We want the share of S replaced by P at which Nb2CS2 (sheet) has a film height of 5.629 Å, give or take 0.008 Å, and find it with PET-OMAD-S in UPET. The set of possible runs is fixed: 0, 7.14, 12.5 and 25 %.

We start at 25 %, which gives 5.794 Å.

With the first run at the end of the available range and its result too high, the search can only move one way. Next is 12.5 %, which gives 5.743 Å.

That was a move in the right direction, though not far enough, so we go on to 7.14 %, which gives 5.738 Å.

The direction was right but the step too short. A run further on, at 0 %, gives 5.633 Å.

That is within the tolerance, and the search is complete.

Here is the full list of runs from this section, in the order they were run.

```
share replaced (%)  height (Å)
25                       5.794
12.5                     5.743
7.14                     5.738
0                        5.633
```